## Finding the biaxial strain in the (001) plane that gives W2NCl8 (P-1) the wanted density

We're searching for the biaxial strain in the (001) plane that gives W2NCl8 (P-1) a density of 4.00 g/cm³, plus or minus 0.01 g/cm³, by running rev-vdW-DF2 in VASP at several settings. The set of possible runs is limited to -1, 0, +1 and +2 %.

Starting at 0 %, the result is 4.14 g/cm³.
The value so far is too high. We know that stretching a crystal usually lowers its density, so the next setting should lie on the side that corrects this. That points to +2 %, which gives 4.00 g/cm³.
So the result falls within the tolerance, and the search is finished after two runs.